This brief searches 9 crystals of space group Imm2 for a transverse speed of sound of 1.54 km/s within 0.10 km/s. Candidates are calculated one by one with PBEsol in the unnamed plane-wave code.

Earlier calculations supply the mean nearest-neighbour distance for the candidates, tabulated here.

```
candidate       mean nearest-neighbour distance (Å)
NaLi2Lu3Rh3Sb3                                2.801
ZnCdHgSe3                                     2.548
Ge3Sn2C                                       2.227
HfTa2Nb2C5                                    2.221
YSc2In2N5                                     2.267
MgCdHg3S5                                     2.509
TiVGe2                                        2.583
AlGa2AsP2                                     2.372
GaIn2Bi3                                      2.798
```

For crystals of space group Imm2, earlier data link a larger mean nearest-neighbour distance to a lower transverse speed of sound in most cases, and this steers the selection.

Candidate one is MgCdHg3S5: 1.65 km/s.

Above target. Next is ZnCdHgSe3, whose mean nearest-neighbour distance is larger, at 2.548 Å. It returns 1.67 km/s.

Against the rule of thumb, ZnCdHgSe3 lands further from the target. The mean nearest-neighbour distance alone does not decide the outcome, and the search goes on. As the value is above the target, TiVGe2 is chosen next for its larger mean nearest-neighbour distance of 2.583 Å. It yields 2.33 km/s.

Contrary to the rule of thumb, the result for TiVGe2 moves away from the target, so the mean nearest-neighbour distance is only a rough guide. The search continues. As the value is above the target, GaIn2Bi3 is chosen next for its larger mean nearest-neighbour distance of 2.798 Å. It yields 1.48 km/s.

This crystal is the one sought, and the search ends.